Finding the pressure that gives SnO2 (Pa-3) a desired mean nearest-neighbour distance

For SnO2 (Pa-3), the pressure is sought at which its mean nearest-neighbour distance comes to 2.064 Å, within 0.001 Å, by means of rigid-ion Morse calculations performed with LAMMPS. Calculations are available only at 0, 2, 4, 6 and 8 GPa, so the answer can be given only in terms of these settings.

A first calculation at 6 GPa gives a value of 2.069 Å.

It is established that pressure usually brings the atoms closer together. As the value found up to this point is too high, the search continued at 8 GPa, where the calculation gave 2.064 Å. This lies within the tolerance of the target, and the search therefore ends here.